**Finding the strain along [001] under uniaxial stress that gives TeS3 (Im-3m) the wanted volume per atom**

The goal is a volume per atom of 21.319 Å³ for TeS3 (Im-3m), within 0.004 Å³. We vary the strain along [001] under uniaxial stress and calculate each setting with PBE in CP2K 2026.2. We pick the answer from -0.8, 0, +0.8 and +1.6 %, because those are the only settings we can run.

Our first run uses 0 % and returns 21.303 Å³.

So far the result is too low. We know that stretching a crystal usually gives it more volume, so the next run uses +1.6 % and gives 21.364 Å³.

The target lies between the results at 0 % and +1.6 %, so we try +0.8 %, which lies between them. It gives 21.320 Å³.

This meets the target of 21.319 Å³ within the tolerance, which ends the search after three runs.

An interpolation between the runs gives about +0.753 % for exactly 21.319 Å³.